In this exercise we ask at which biaxial strain in the (110) plane the strain normal to the plane of SnTe (rock salt) reaches 0.640 %, within 0.100 %. We answer it with PBEsol calculations in VASP. Only the settings -2, -1, +1 and +2 % are open to us, so we work with these.

Run one is at +1 % and yields -0.689 %. With the result too low, we use a piece of physics: a crystal that is stretched in a plane usually gets thinner across it. That puts the next setting at -1 %, and the calculation gives 0.687 %. We are within the tolerance now, and the search stops. If we interpolate between the runs, the value 0.640 % itself lies at about -0.93 %.